The Young's modulus of crystals of space group I4/mcm: a screening for a specified value

From a set of 8 crystals of space group I4/mcm, a crystal with a Young's modulus of 23.80 GPa, within 5.00 GPa, is to be found. For this, PET-MAD-S 1.6 calculations in UPET are carried out on one candidate after another.

The formation energy of each candidate is known from earlier calculations and is listed below.

```
candidate  formation energy (eV/atom)
Th2Sn                          -0.541
KClF4                          -1.547
RuSn2                          -0.087
Th2Ag                          -0.187
RuGe2                          -0.095
Al5Pt                          -0.473
KHBr2                          -1.236
Ga2Pd                          -0.402
```

Among crystals of space group I4/mcm, earlier results indicate that a higher formation energy mostly goes with a higher Young's modulus. The search uses this as a guide.

The first calculation concerns Th2Ag. Its Young's modulus comes out at 66.52 GPa. Since the value exceeds the target, the next candidate should have a lower formation energy. The calculation for Th2Sn, whose formation energy is -0.541 eV/atom, gives 68.33 GPa. The result for Th2Sn moved away from the target, contrary to the rule of thumb, which shows that the formation energy is not the only factor. The search continues. As the value is too high, a candidate with a lower formation energy is selected, namely KHBr2, with -1.236 eV/atom. Its result is 20.06 GPa. This lies within the tolerance, and the crystal is accordingly the one being looked for.